This section searches for the strain along [110] under uniaxial stress that gives CaO (rock salt) a static permittivity of 16.0, within 0.1, using PBEsol in the unnamed plane-wave code. Only the settings -1.6, -0.8, 0, +0.8 and +1.6 % can be used for runs.

The search begins with a run at 0 %, which gives 15.7. This is below the target, and one run does not show which way to go, so a second run is made at -0.8 %. It gives 15.5. The direction was wrong, so we go to the other side, to +0.8 %, and obtain 16.0. The result is within the tolerance, which ends the search.

The runs from this workflow are gathered in the table below, in the order of execution.

| strain (%) | static relative permittivity |
|---|---|
| 0 | 15.7 |
| -0.8 | 15.5 |
| 0.8 | 16.0 |